Our aim is to find the pressure at which Al2Ga2SbAs3 (Fmm2) has a band gap of 0.742 eV, within 0.007 eV. To this end we carry out a series of PBEsol calculations in GPAW. Here the choice is limited: a run can be performed at 0, 1, 2, 3 and 4 GPa, and at no other setting.

We begin at 0 GPa, where the calculation yields 0.606 eV. The first run was made at one end of the range of settings, and its value came out too low. Only settings on one side of it are left to try, so we turn next to 1 GPa, which gives 0.642 eV. The straight line through the two most recent runs crosses the target at about 3.8 GPa. Taking the closest available setting, 4 GPa, we find 0.739 eV. That falls within the tolerance, so no further runs are needed, and the search is complete after three runs.